Searching among crystals that contain silver for a crystal with a chosen formation energy

Which of 15 crystals that contain silver has a formation energy of −0.4420 eV/atom, to within 0.0600 eV/atom? The formation energy is calculated for one candidate after another with PBEsol in VASP 6.6.1. For all candidates the mean atomic mass is known in advance, as the table shows.

| candidate | structure | mean atomic mass (u) |
|---|---|---|
| Rb2AgBiCl6 | Fm-3m | 70.0 |
| KAgBr2 | P4/mmm | 76.7 |
| Ba2LaAg5Te6 | C2/m | 122.8 |
| Ag3AuSn4 | P2/m | 124.4 |
| Sc2AgAuO4 | P-6m2 | 57.3 |
| Co2Cu3AgSn2 | R3m | 81.7 |
| FeAg2GeTe4 | I-42m | 106.8 |
| InCuAg | P3m1 | 95.4 |
| LiGa2AgTe4 | I-4 | 95.6 |
| AgAu4Pd | P-6m2 | 167.0 |
| Mg6AgAu | P4/mmm | 56.3 |
| MgAgBi | half-Heusler | 113.7 |
| TlAg3 | Fm-3m | 132.0 |
| ZnAg2SiS4 | Pmn2_1 | 54.7 |
| Cs2AgSbCl6 | P4/mmm | 70.8 |

In earlier results for crystals that contain silver, mean atomic mass and formation energy mostly rise together: a higher mean atomic mass goes with a higher formation energy. This guides the choice.

A first calculation on Co2Cu3AgSn2 yields 0.1552 eV/atom. Since the result is too high, ZnAg2SiS4 is chosen next for its lower mean atomic mass of 54.7 u, and it gives −0.5009 eV/atom. The search is complete after two runs, since this crystal meets the target.